To find a longitudinal speed of sound of 5.008 km/s within 0.100 km/s among 10 crystals of space group Cm, the candidates are calculated one by one with PET-MAD-S 1.6 in UPET.

The following table reports the mean nearest-neighbour distance of each candidate from earlier calculations.

| candidate | mean nearest-neighbour distance (Å) |
|---|---|
| Cu2HgSiSeS3 | 2.258 |
| In8SbAs6P | 2.626 |
| Y2ScAlGaN5 | 2.109 |
| Na2LiSc3N3Cl3 | 2.342 |
| AlGa3P2N2 | 2.047 |
| GeSnTeSe | 2.780 |
| Mg10Al3Sn | 2.871 |
| NbV3N5 | 1.932 |
| Al3GaIn2P6 | 2.396 |
| ScHfVW2Mo | 2.798 |

Among crystals of space group Cm, a larger mean nearest-neighbour distance mostly goes with a smaller value of longitudinal speed of sound, according to earlier results. The search makes use of this.

1. The calculation for Y2ScAlGaN5, taken first, yields 6.821 km/s.
2. Too high a value calls for a larger mean nearest-neighbour distance, so Al3GaIn2P6 (2.396 Å) follows. It gives 5.997 km/s.
3. From a linear estimate, the target corresponds to a mean nearest-neighbour distance of about 2.740 Å. The search continues with GeSnTeSe, whose mean nearest-neighbour distance of 2.780 Å is nearest, and obtains 2.996 km/s.
4. The last two results, joined by a straight line, point to a mean nearest-neighbour distance of about 2.523 Å. In8SbAs6P, with 2.626 Å, is the closest remaining candidate and gives 3.967 km/s.

The search ends without a match. According to the results obtained and the rule guiding the search, the wanted crystal should have a mean nearest-neighbour distance between 2.396 Å and 2.626 Å, yet no candidate still untried falls in this range. The nearest value, 5.997 km/s, belongs to Al3GaIn2P6.